The target was a mean nearest-neighbour distance of 1.3528 Å, with a tolerance of 0.0200 Å, and the candidates were 8 crystals that contain sulfur. Each run used MACE-MPA-0+D3(BJ) in MACE and covered a single candidate. The table below listed the candidates with their mean atomic mass, which was known before the search began.

| candidate | mean atomic mass (u) |
|---|---|
| Sb4Se3S3 (P2_1/m) | 82 |
| Mo4Te3SeS4 (P3m1) | 81 |
| H2S (P4_2nm) | 11 |
| Ga3In9Te2Se9S (P31m) | 93 |
| WMoSeS3 (Cm) | 76 |
| Ga3InTeS3 (P3m1) | 68 |
| Sr2SeS (P4/mmm) | 72 |
| Zn2Be3Cd2S7 (R3m) | 43 |

For crystals that contain sulfur, earlier results indicated that a higher mean atomic mass mostly went with a larger mean nearest-neighbour distance. We used this to choose among the candidates.

We began with Ga3InTeS3 and obtained 2.4727 Å.

The last value exceeded the target, so H2S, with its lower mean atomic mass of 11 u, was calculated next, giving 1.3652 Å.

With the value inside the tolerance around the target of 1.3528 Å, this crystal was the answer, found after two runs.